At which biaxial strain in the (001) plane does the density of PdIr2 (I4/mmm) reach 19.26 g/cm³, within 0.03 g/cm³? Calculations with SCAN in VASP answer this. Calculations can be run only at the settings -1.6, -0.8, 0, +0.8 and +1.6 %, so the answer has to be taken from among these values.

At −1.6 %, the first run yields 19.71 g/cm³.

Here the value is too high, and stretching a crystal usually lowers its density. This points to −0.8 % as the next setting, which yields 19.55 g/cm³.

A linear estimate from the last two results places the target near +0.65 %, so the next run is at +0.8 %, the closest setting. It gives 19.24 g/cm³.

The result lies within the tolerance, and the search stops here.